The aim is to find, among 11 crystals of space group C2/m, a crystal whose band gap is 3.488 eV within 0.200 eV. We use LDA in GPAW and calculate one candidate at a time. We took the structures as relaxed with r2SCAN and did not relax them again. The known mean atomic mass of each candidate is given in the following table.

```
candidate  mean atomic mass (u)
Al4GeO8                   23.73
K2MoO4                    34.02
AlCu                      45.26
HfSi3O8                   32.56
Y2InCu3O6                 48.27
Ni3Sn2Bi2                118.78
W6Mo                     171.28
HfNbRe2                  160.95
HfSi3Se8                  74.54
Y4SiO8                    39.36
HfSi3S8                   43.27
```

For crystals of space group C2/m, earlier results suggest that as the mean atomic mass rises, the band gap tends to fall. That helps in choosing which candidate to try. The first candidate is Ni3Sn2Bi2, and its band gap comes out as 0.000 eV. We need a higher value, so we choose Al4GeO8 with its lower mean atomic mass of 23.73 u. It gives 3.939 eV. A linear estimate from the last two results places the target near a mean atomic mass of 34.61 u. The closest remaining candidate is K2MoO4, with 34.02 u. It gives 4.212 eV. This goes against the rule of thumb, since K2MoO4 moved away from the target. The mean atomic mass is clearly not the only factor, and the search goes on. Since the value is too high, we move to Y2InCu3O6, which has a higher mean atomic mass (48.27 u). The result is 1.890 eV. Linear estimation from the last two results points to a mean atomic mass of about 38.46 u. Next is Y4SiO8, closest at 39.36 u, giving 3.373 eV. This crystal meets the target of 3.488 eV, so the search stops after five runs.